For Nb3Pt (Pm-3n), the share of Nb replaced by V is varied until the calculated mean nearest-neighbour distance equals 2.4648 Å within 0.0080 Å. All runs use PBEsol in VASP 6.6.1. Only the following settings can be evaluated: 0, 16.7, 66.7, 83.3 and 100 %.

An initial run is made at 100 % and gives 2.4472 Å. The first run, at the extreme setting, fell short of the target. The search is thus confined to one side, and the next run, at 83.3 %, gives 2.4668 Å. This satisfies the tolerance, and the search is concluded.